The search covers 9 crystals of space group Cm. Goal: an effective hole mass of 2.483 mₑ, within 0.010 mₑ. Each candidate is run separately with SCAN in GPAW. These calculations used structures already relaxed with PBE.

Earlier calculations give the band gap of each candidate:

```
candidate      band gap (eV)
Al3GaAs3P                1.7
AlGaInN3                 1.6
Al2Ga4Sb2AsP3            0.6
Na2LiC3N3O3              4.9
Al2Ga4SbAs2P3            0.9
Al2Ga4As3P3              1.3
Ga4AsP3                  1.6
Ga8As7P                  0.6
Al4SbAsP2                1.1
```

Among crystals of space group Cm, those with a larger band gap mostly have a larger effective hole mass, according to earlier results. The choice follows that.

First up: Al3GaAs3P. Result: 0.240 mₑ.

The last result is below the target, so the search moves to a larger band gap. Na2LiC3N3O3, with 4.9 eV, gives 2.478 mₑ.

Done in two runs: this crystal is the one that was looked for.